### Picking one of the crystals of two elements by its maximum zone-centre phonon frequency without LO shift

The target was a maximum zone-centre phonon frequency without LO shift of 53.97 cm⁻¹, within 10.00 cm⁻¹, and the candidates were 10 crystals of two elements. I calculated them one at a time with SG4 in VASP.

The volume per atom of each candidate was already known from earlier calculations:

| candidate | volume per atom (Å³) |
|---|---|
| AlSb (Cmcm) | 22.4 |
| HgTe (zinc blende) | 34.6 |
| NiSn (NiAs type) | 16.7 |
| PdSn (NiAs type) | 19.7 |
| AlP (P6_3/mmc) | 19.2 |
| PbTe (rock salt) | 33.1 |
| AlGa (Cmcm) | 17.9 |
| ZnS (wurtzite) | 19.2 |
| AuSn (NiAs type) | 22.4 |
| GeO2 (P3_121) | 13.8 |

In earlier results for crystals of two elements, the maximum zone-centre phonon frequency without LO shift was mostly lower when the volume per atom was larger, which I used to pick the next candidate. The first candidate was ZnS, and its maximum zone-centre phonon frequency without LO shift came out as 336.42 cm⁻¹. Too high, so I moved to a larger volume per atom and tried AlSb, whose volume per atom is 22.4 Å³. The result was 248.92 cm⁻¹. The result was above the target, so the next candidate needed a larger volume per atom. I chose PbTe (33.1 Å³), which gave 52.85 cm⁻¹. That was within the tolerance of the target, so this crystal was the one I was looking for.